At what share of Al replaced by Zn would the lattice parameter a of Al (hcp) reach 2.78 Å, within 0.01 Å? Calculations with PBEsol in VASP 6.6.1 were used to find out. Only a fixed set of settings was available for the simulations: 0, 25, 75 and 100 %.

The initial run was made at 100 % and gave 2.61 Å.

The first run had used the setting at one end of the range, and its value came out too low. That left only settings on one side, so the next run used 25 %, which gave 2.78 Å.

With that, the target of 2.78 Å was met, and the search stopped.